Here the search runs over crystals, not settings: 12 crystals of space group I4/mmm, each calculated in turn with r2SCAN in VASP, until one has a density of 8.8 g/cm³ within 0.3 g/cm³. For guidance we use the mean atomic mass, which is known for all candidates:

```
candidate  mean atomic mass (u)
Rb                         85.5
Ba                        137.3
CsH                        67.0
BaBe3                      41.1
ScBe3                      18.0
Li2Rh                      38.9
Ag                        107.9
Mo                         96.0
W                         183.8
Mg                         24.3
TaSi2                      79.0
Zr2Au                     126.5
```

In earlier results for crystals of space group I4/mmm, the density mostly rises with the mean atomic mass, so a higher mean atomic mass points to a higher density. This guides our choice. Candidate one is Li2Rh, and its density is 5.0 g/cm³. That is too low, so the next crystal should have a higher mean atomic mass: TaSi2, with 79.0 u. It gives 9.0 g/cm³. This is the crystal we were looking for.